Search for the strain along [100] under uniaxial stress that brings the volume per atom of AlBAs2 (P-4m2) to 18.500 Å³, within 0.008 Å³, using MACE-MPA-0 calculations in MACE. The available settings are -0.5, 0, +0.5 and +1 %. No runs are possible between or beyond them.

Starting at 0 % gives 18.550 Å³.

The result is too high, and stretching a crystal usually gives it more volume. Moved to -0.5 % accordingly, which gives 18.499 Å³. Inside the tolerance, so search finished. Total: two runs.